Search over biaxial strain in the (001) plane for a chosen in-plane stress of BaMoO4 (I4_1/a)

Calculations with PBEsol in VASP were used to find at which biaxial strain in the (001) plane the in-plane stress of BaMoO4 (I4_1/a) came to 1.97 GPa, within 0.30 GPa. The available settings were limited to -3, -1.5, +1.5 and +3 %, and no runs were made at other values.

A first calculation at −1.5 % yielded −1.70 GPa. It was known that more stretching needs more tensile stress. As the value was too low, +3 % was chosen next, and it gave 2.75 GPa. The target lay between the results at −1.5 % and +3 %, so +1.5 %, between the two, was tried next. It gave 1.48 GPa. The results for the neighbouring settings +1.5 % and +3 % lay on either side of 1.97 GPa, and both were outside the tolerance. The closest was 1.48 GPa, obtained with +1.5 %. Interpolating linearly between the two results gave about +2.1 % for the target.